For Si2GeSn (R3m) we seek the biaxial strain in the (10-10) plane that brings its strain normal to the plane to 1.73 %, allowing a tolerance of 0.20 %. The calculations are run with PBE in GPAW 26.7.0. We are restricted to the settings -3, -1.5, +1.5 and +3 %, since runs are possible at these and at no others.

The opening run is made at +3 %, and it returns -1.76 %.

As the current value is too low and a crystal that is stretched in a plane usually gets thinner across it, the search moves to +1.5 %. This gives -0.90 %.

Drawing a straight line through the two most recent results, we expect the target near -3.1 %. We therefore run at -3 %, the closest setting to hand, and obtain 1.86 %.

This meets the target of 1.73 % within the tolerance, and the search ends after three runs.